For BeBr2 (Ibam), we searched for the share of Br replaced by I at which the maximum zone-centre vibration frequency equals 522.49 cm⁻¹ to within 5.00 cm⁻¹, using PBE+D3(BJ) as implemented in VASP 6.6.1. Runs could be performed only at 0, 25, 62.5, 75 and 100 %.

A first run at 25 % gives 568.97 cm⁻¹. This is too high, and a single run does not show in which direction to move, so a second run was made at 62.5 %. It gives 538.36 cm⁻¹.

A straight line through the last two runs reaches the target at about 82 %. The nearest available setting is 75 %, which gives 524.28 cm⁻¹. This is within the tolerance of the target, and the search ends here.